Finding the strain along [100] under uniaxial stress for a target mean nearest-neighbour distance in Fe9Pt2Ge (Cmmm)

At which strain along [100] under uniaxial stress does the mean nearest-neighbour distance of Fe9Pt2Ge (Cmmm) come to 2.578 Å, within 0.002 Å? This is answered with calculations in UPET 0.3.1, using PET-OMat-S. The available settings are limited to -1.5, -1, -0.5 and 0 %.

The search starts at 0 %. The result is 2.588 Å. The last value was too high. It is known that stretching a crystal usually moves its atoms apart. We therefore try −0.5 %. With this setting the result is 2.586 Å. The change was in the right direction. It was too small. A run further on, at −1 %, gives 2.581 Å. A linear estimate from the last two runs puts the target near −1.30 %. The closest setting that can be used is −1.5 %. The run there gives 2.572 Å. Settings −1.5 % and −1 % sit next to each other in the range. Their results bracket the target of 2.578 Å. Yet both are outside the tolerance. We report −1 % as the closest, with 2.581 Å. A linear estimate between them gives about −1.17 %.